Runs in Quantum ESPRESSO with PBEsol are used to find the strain along [100] under uniaxial stress at which the mean nearest-neighbour distance of Al3B5N8 (Cm) comes to 1.6414 Å, to within 0.0006 Å. Runs are possible only at -2, -1, 0, +1 and +2 %.

At 0 %, the first calculation gives 1.6371 Å. +2 % is tried next because the value so far is too low and stretching a crystal usually moves its atoms apart. The result is 1.6418 Å. The result is within the tolerance. The search is complete after two runs. Interpolated between runs, the value would be exactly 1.6414 Å at about +1.83 %.